The question here is which of 11 crystals that contain titanium has a formation energy of −0.52 eV/atom, to within 0.10 eV/atom. I calculated the formation energy of the candidates one after another with r2SCAN, using the unnamed code. Table 1 lists the mean nearest-neighbour distance of each candidate, taken from earlier calculations.

| candidate | structure | mean nearest-neighbour distance (Å) |
|---|---|---|
| TiNbB | P3m1 | 2.229 |
| Zr2HfTiO8 | P-4m2 | 2.024 |
| Ti3Al2N5 | C2/m | 2.041 |
| TiNbCN | C2/m | 2.162 |
| TiWSiGe | Pmm2 | 2.613 |
| HfTiN2 | P4/nmm | 2.109 |
| TiNbGe4 | F222 | 2.628 |
| TiBiO3 | cubic perovskite | 2.132 |
| Ti2MoSi6 | C222 | 2.536 |
| Ba2TiRuO6 | P4/mmm | 2.145 |
| Ti2SiGeO8 | I-4m2 | 1.726 |

Earlier results for crystals that contain titanium show that those with a larger mean nearest-neighbour distance mostly have a higher formation energy. I used this trend to guide the choice of candidates. The first candidate was HfTiN2, for which I obtained a formation energy of −1.90 eV/atom. That is too low. Moving to a larger mean nearest-neighbour distance, I calculated Ti2MoSi6, whose mean nearest-neighbour distance is 2.536 Å, and found −0.51 eV/atom. With this result inside the tolerance, I identified this crystal as the one sought.